Among 8 crystals of space group Cmcm, which one has a band gap of 1.487 eV? The tolerance is 0.040 eV. Candidates are calculated one after another with r2SCAN in GPAW. Before these calculations, all structures had been relaxed with rev-vdW-DF2.

The known mean atomic mass of each candidate is given in the following table.

<table>
<tr><th>candidate</th><th>mean atomic mass (u)</th></tr>
<tr><td>InB2P3</td><td>38.23</td></tr>
<tr><td>PbS</td><td>119.63</td></tr>
<tr><td>GeS</td><td>52.34</td></tr>
<tr><td>CoBr2Cl</td><td>63.55</td></tr>
<tr><td>PbSe</td><td>143.09</td></tr>
<tr><td>SnS</td><td>75.38</td></tr>
<tr><td>SnSe</td><td>98.84</td></tr>
<tr><td>InI</td><td>120.86</td></tr>
</table>

The choice of candidates follows a trend seen in earlier results for crystals of space group Cmcm. In these, a higher mean atomic mass usually comes with a larger band gap.

The calculation for GeS comes first. It yields 0.551 eV. Too low, so we move to a higher mean atomic mass. The candidate is PbS, at 119.63 u. The calculation yields 1.367 eV. The target is estimated at a mean atomic mass of about 129.53 u by a straight line through the last two points, and InI, with 120.86 u, is the closest remaining choice. It gives 1.506 eV. This is the crystal that was looked for. No further candidates need to be checked.